This section determines the pressure at which the volume per atom of Ga2GeS4 (R-3m) reaches 17.6 Å³, within 0.1 Å³, using LDA calculations in SIESTA 5.4.2. Runs can be carried out at 0, 2, 4 and 8 GPa, and at no other setting.

A first calculation at 0 GPa yields 18.2 Å³. Physical reasoning fixes the next step. The present value is too high, and pressure lowers the volume per atom, so the search continues with 4 GPa, giving 17.1 Å³. By a linear estimate through the last two points, the target lies at about 2.2 GPa. The next run therefore uses 2 GPa and gives 17.6 Å³. This value lies within the tolerance of the target, so the search stops here.